**Dependence of the mean nearest-neighbour distance of K2Te (antifluorite) on biaxial strain in the (001) plane**

At which biaxial strain in the (001) plane does the mean nearest-neighbour distance of K2Te (antifluorite) equal 3.4386 Å, within 0.0030 Å? The question is answered by LDA calculations in SIESTA. The admissible settings for a run are limited to -2, -1, 0, +1 and +2 %.

The first run, at 0 %, gives 3.4338 Å.
At this stage the result was too low. It is known that stretching a crystal usually moves its atoms apart. Accordingly, the search moved to +1 %, where the calculated value was 3.4472 Å.
The search ended without a matching setting. The results for 0 % and +1 %, adjacent among the available settings, bracket the target of 3.4386 Å, yet both lie outside the tolerance. The nearest result, 3.4338 Å, belongs to 0 %, and a straight line between the two results reaches the target at approximately +0.4 %.